We look for the pressure that brings the lattice parameter b of Ta2O5 (Pmmn) to 13.13 Å, to within 0.01 Å, with PBE calculations run in VASP 6.6.1. The available settings are 0, 3, 6 and 12 GPa, and no others.

The first run, at 6 GPa, gives 13.02 Å.

The current result is too low. Because pressure usually shortens the lattice parameters, the step goes to 0 GPa. It gives 13.13 Å. That meets the target 13.13 Å within the tolerance. Search complete after two runs.